## Finding the share of Ru replaced by Ni at which GaRu (CsCl type) reaches the wanted lattice parameter a

To see where the lattice parameter a of GaRu (CsCl type) comes to 4.19 Å within 0.01 Å, I varied the share of Ru replaced by Ni and calculated each case with PET-OMAD-S in UPET. Any run I do has to be at one of 0, 33.3, 66.7 and 100 %, as no other settings are possible.

At 0 %, the first result was 4.23 Å. The value from my first run was too high, and that run had used the last setting available in that direction. That left one side only, so I tried 33.3 % and got 4.17 Å. I could not find a setting within the tolerance. The target, 4.19 Å, lies between what I got for 0 % and for 33.3 %, which are next to each other in the list. 33.3 % is closer, with 4.17 Å, and linear interpolation suggests the target would be reached near 22 %.